The following question is considered: which of 12 crystals of three elements has a Debye temperature of 513 K, within 20 K? The Debye temperature is obtained with MACE-MPA-0 in MACE 0.3.16, one candidate after another. Earlier calculations provide the mean nearest-neighbour distance for every candidate. These values are collected in the following table.

```
candidate           mean nearest-neighbour distance (Å)
ScInSe3 (Cm)                                       2.67
NiIrW2 (Pmm2)                                      2.68
Al4GaSb5 (R3m)                                     2.69
Ta8BC3 (P422)                                      2.41
Zr4AlC3 (P6_3/mmc)                                 2.39
SiGeO4 (Cmmm)                                      1.82
Au4PbBi (F-43m)                                    3.04
Cu6PtRh (P-6m2)                                    2.61
CoNiCu (Cm)                                        2.47
CrAlNi6 (P4/mmm)                                   2.49
NiAgIr6 (P-6m2)                                    2.69
Ti2FeRu (P4/mmm)                                   2.60
```

The selection makes use of the observation, from earlier results for crystals of three elements, that a larger mean nearest-neighbour distance is mostly accompanied by a lower Debye temperature.

For the first candidate, Zr4AlC3, the calculation gives 617 K.

Since the value exceeds the target, a candidate with a larger mean nearest-neighbour distance is chosen, namely CrAlNi6 (2.49 Å). The calculation yields 523 K.

The target of 513 K is met within the tolerance, and the search among the crystals ends here.